## Finding a wanted effective hole mass among crystals that contain arsenic

Which of 13 crystals that contain arsenic reaches an effective hole mass of 0.190 mₑ, within 0.040 mₑ? PBE+D3(BJ) calculations in VASP test one candidate at a time.

Earlier calculations already provide the band gaps of the candidates, shown here:

| candidate | structure | band gap (eV) |
|---|---|---|
| Sc4Sb3AsTe4Se8 | R3m | 0.419 |
| CuBiAsCl | P3m1 | 0.651 |
| AgAsNF | R3m | 0.816 |
| Al2BAsN4 | Cm | 0.762 |
| Al2SbAs | R3m | 0.481 |
| SbAsSeSI2 | Pm | 1.209 |
| Al2B4AsN5 | Amm2 | 0.832 |
| As2SeSI2 | Pmn2_1 | 1.109 |
| Sb3AsO6 | P2_1 | 2.885 |
| AlIn4SbAs2P2 | C2 | 0.378 |
| Sb3AsSe3 | R3m | 0.757 |
| As2S3 | C2/m | 0.851 |
| AsPBr4N2 | Cm | 2.058 |

Earlier results for crystals that contain arsenic show that a larger band gap mostly goes with a larger effective hole mass, which guides the choice. First up is SbAsSeSI2, at 1.000 mₑ. The result is too high. Next comes AlIn4SbAs2P2, whose band gap is smaller (0.378 eV). It gives 0.081 mₑ. From the last two results, a straight line points to a band gap near 0.477 eV. Al2SbAs is nearest among those left, with 0.481 eV, and gives 0.201 mₑ. With 0.201 mₑ, Al2SbAs meets the target of 0.190 mₑ after three runs.